# Screening crystals that contain zirconium for a given mean nearest-neighbour distance

The aim is to find, among 13 crystals that contain zirconium, one with a mean nearest-neighbour distance of 3.0718 Å, to within 0.0300 Å. Candidates are calculated one after another with r2SCAN, using the unnamed plane-wave code. Each candidate's mean atomic mass is known beforehand:

```
candidate               mean atomic mass (u)
ZrPb2 (P2_1/m)                           169
ZrHfCN (P4/mmm)                           74
Ba3ZrRu2O9 (P-3m1)                        57
ZrHf2TiO8 (R3m)                           52
ZrMo (CsCl type)                          94
ZrTaNbSi6 (P2)                            59
Zr3Te2S (R32)                             93
Ca2ZrSnO6 (I4/m)                          39
ZrTi3O8 (P2)                              30
Zr2HfCN2 (P-3m1)                          67
Ba4Zr2HfPbO12 (I4/mmm)                    65
ZrTiSi3Ge (C2)                            49
ZrTa3Si2 (Fmm2)                          115
```

Among crystals that contain zirconium, a higher mean atomic mass has mostly gone with a larger mean nearest-neighbour distance in earlier results. The search uses this to pick candidates.

First calculated: ZrHfCN, giving 2.3040 Å. The result is too low. We move to a crystal with a higher mean atomic mass, ZrTa3Si2 (115 u), which gives 2.6320 Å. Below the target. Next is ZrPb2, with a mean atomic mass of 169 u, which is higher. The calculation gives 3.0838 Å. Since this lies within the tolerance, the search ends with this crystal.